Finding the pressure at which ScInSeO2 (P2/m) reaches a set change in volume per atom

Search over pressure for ScInSeO2 (P2/m). Target change in volume per atom: -12.66 % within 0.50 %. Each run is an AM05 calculation in SIESTA. The available settings are 5, 10, 15 and 20 GPa. No others can be run.

The first run is at 10 GPa. It gives -9.69 %. Above target. With one point the trend is unknown, so 15 GPa is tried next. Result: -12.97 %. The value is within the tolerance. The target was -12.66 %. Runs made: two runs.